Here are 11 crystals that contain yttrium. We want one whose formation energy comes to -1.23 eV/atom, within 0.10 eV/atom. Candidates are calculated one after another with PBEsol in GPAW 26.7.0. The following table lists the known mean atomic mass of each candidate:

```
candidate         mean atomic mass (u)
YGaTl2Se4 (P2/m)                   110
YScIn2N4 (Imma)                     52
NaYBi (I4/mmm)                     107
KYBr2Cl2 (R3m)                      60
Y2Au2S3O (Pm)                       85
NaY3TeSeS3 (P-6)                    66
Y2O3 (R-3c)                         45
YSbTeSe (R3m)                      104
KYHf2Se6 (Amm2)                     96
Y4N3F3 (C2)                         45
Y3TaO7 (C222_1)                     51
```

In earlier results for crystals that contain yttrium, those with a higher mean atomic mass mostly had a higher formation energy. This rule shapes which candidate comes next.

The first calculation is for YGaTl2Se4. It yields -0.84 eV/atom. This is above the target. A candidate with a lower mean atomic mass should help, and YSbTeSe has one, at 104 u. Its result is -0.67 eV/atom. Against expectation, the result for YSbTeSe drifts away from the target. So the mean atomic mass is only part of the picture. The search carries on. Since the value lies above the target, we take KYHf2Se6, whose mean atomic mass is lower at 96 u. Its result is -1.25 eV/atom. It lies within the tolerance, so this is the crystal that was sought. The search took three runs.